**Selection among crystals that contain magnesium by band gap**

Calculations with r2SCAN in VASP are used to find, among 12 crystals that contain magnesium, one with a band gap of 1.3 eV within 0.1 eV. Each calculation treats a single candidate.

From earlier calculations, the mean nearest-neighbour distance of the candidates is as follows.

| candidate | structure | mean nearest-neighbour distance (Å) |
|---|---|---|
| MgCd4HgSe6 | Cm | 2.6309 |
| MgIn | CsCl type | 3.0940 |
| MgZnHgTe3 | Cm | 2.7050 |
| Mg2ZnCd3S6 | P2/m | 2.5423 |
| Mg2Hg2Ge3PbAs8 | C2 | 2.5032 |
| Mg2Cd3Hg3S8 | P222 | 2.4910 |
| MgPb3 | Cu3Au type | 3.4371 |
| Mg5Cd2Se7 | Immm | 2.7490 |
| MgIr2O4 | spinel | 2.0461 |
| Ca3MgTe8 | R-3 | 2.8920 |
| MgSiSnO5 | Amm2 | 1.8637 |
| MgZn2S3 | Cc | 2.3503 |

The selection relies on a trend found earlier for crystals that contain magnesium: a larger mean nearest-neighbour distance mostly accompanies a smaller band gap.

Mg5Cd2Se7 is calculated first and gives 0.9 eV. Being below the target, the result points to a crystal with a smaller mean nearest-neighbour distance. For MgCd4HgSe6, with 2.6309 Å, the calculation gives 1.0 eV. The last two results, connected by a straight line, point to a mean nearest-neighbour distance of about 2.2766 Å. The next candidate is therefore MgZn2S3, whose mean nearest-neighbour distance of 2.3503 Å is closest. Its result is 3.1 eV. By a linear estimate, the target corresponds to a mean nearest-neighbour distance of about 2.5908 Å. The candidate nearest to this, Mg2ZnCd3S6 at 2.5423 Å, yields 0.8 eV. Joining the two most recent results by a straight line indicates a mean nearest-neighbour distance of about 2.5006 Å. Among those left, Mg2Hg2Ge3PbAs8 (2.5032 Å) lies nearest and gives 0.0 eV. Contrary to expectation, the calculation for Mg2Hg2Ge3PbAs8 moves the result away from the target. The mean nearest-neighbour distance is therefore not decisive by itself. The search is continued. Since the value is too low, the search moves to a smaller mean nearest-neighbour distance and takes Mg2Cd3Hg3S8 (2.4910 Å), which yields 1.3 eV. The crystal thus meets the target of 1.3 eV, and no further candidate is examined.